Which of the crystals of space group R3m has the wanted minimum direct gap

Search over 8 crystals of space group R3m. Target minimum direct gap: 0.49 eV within 0.05 eV. Each candidate is a separate r2SCAN+SOC calculation in the unnamed code. Structures come from an earlier relaxation with r2SCAN.

Known mean atomic mass of each candidate:

```
candidate    mean atomic mass (u)
Al3In2As2P3                 55.34
YAlGa2N4                    38.92
CuSiAsS                     49.65
AlGa4P4N                    44.38
ScAlSb2O6                   41.15
Lu2YAlN4                    65.23
YSc2AlN4                    32.73
Ga3In2As2P3                 68.16
```

The search relies on earlier results for crystals of space group R3m. In these, the minimum direct gap is mostly smaller where the mean atomic mass is higher. Al3In2As2P3 is calculated first. It gives 1.44 eV. The value is too high, so the search moves to a higher mean atomic mass. Lu2YAlN4 has 65.23 u, and its result is 1.47 eV. The result for Lu2YAlN4 moved away from the target, against the rule of thumb. The mean atomic mass is not all that counts. The search goes on. Since the value is too high, the search moves to Ga3In2As2P3, whose mean atomic mass is higher at 68.16 u. Its result is 0.48 eV. This is the crystal the search was for. The search ends.